The task is to find the pressure that brings the band gap of Sn3As4 (P-43m) to 0.544 eV, within 0.009 eV. Each run uses MS2 in VASP. Only the settings 0, 1, 2 and 3 GPa are available for this search.

A first run at 0 GPa returns 0.717 eV. The first result, from a setting at the end of the range, lies above the target. The remaining settings all lie on one side, and the search picks 2 GPa from them. This run returns 0.619 eV. The last two runs, joined by a straight line, point to about 3.5 GPa. The search takes 3 GPa, the nearest available, and obtains 0.545 eV. With this result inside the tolerance, the search concludes after three runs.